At which strain along [111] under uniaxial stress does the density of Ge (diamond) reach 5.089 g/cm³, within 0.008 g/cm³? This is determined by calculations with PBE in VASP 6.6.1. Calculations can be carried out at -2.4, -1.2, 0, +1.2 and +2.4 % and at no other settings.

The first run is made at 0 %. Result: 5.045 g/cm³.

The value so far is too low. Since stretching a crystal usually lowers its density, the next setting was taken on the side this indicates: −1.2 %, which gave 5.084 g/cm³.

The result lies within the tolerance of the target, so the search was ended after two runs.